From 11 crystals that contain oxygen, a crystal with a shear modulus of 65.79 GPa, within 3.00 GPa, is to be found. Candidates are calculated singly with MACE-MPA-0 in MACE 0.3.16. The formation energy of each candidate is known from earlier calculations and is listed below.

<table>
<tr><th>candidate</th><th>structure</th><th>formation energy (eV/atom)</th></tr>
<tr><td>Ce2AlRuO6</td><td>P4/mmm</td><td>-2.66</td></tr>
<tr><td>HfCd4SnO8</td><td>P2/m</td><td>-1.84</td></tr>
<tr><td>SrZrSeO2</td><td>P4/mmm</td><td>-2.59</td></tr>
<tr><td>KLi2AuO2</td><td>Ama2</td><td>-1.19</td></tr>
<tr><td>TlBO3</td><td>R-3c</td><td>-1.71</td></tr>
<tr><td>ScTlCu2O4</td><td>P-3m1</td><td>-1.60</td></tr>
<tr><td>YAl2InO6</td><td>P-3m1</td><td>-2.88</td></tr>
<tr><td>ZnSnO2</td><td>C2/m</td><td>-1.19</td></tr>
<tr><td>SrPt3O6</td><td>Cmmm</td><td>-1.17</td></tr>
<tr><td>Ag2ReTcO8</td><td>I-4</td><td>-1.32</td></tr>
<tr><td>ZrTiPb2O6</td><td>P4/mmm</td><td>-2.47</td></tr>
</table>

In choosing among the candidates, use is made of the observation that, for crystals that contain oxygen, a higher formation energy mostly goes with a lower shear modulus.

For SrZrSeO2, the first candidate, the shear modulus comes out as 50.76 GPa.

This is too low, so a crystal with a lower formation energy is taken next: YAl2InO6, with -2.88 eV/atom. It gives 83.42 GPa.

A linear estimate from the last two results places the target near a formation energy of -2.72 eV/atom. The closest remaining candidate, Ce2AlRuO6 at -2.66 eV/atom, yields 65.65 GPa.

This matches 65.79 GPa within the tolerance, so the search is concluded with this crystal.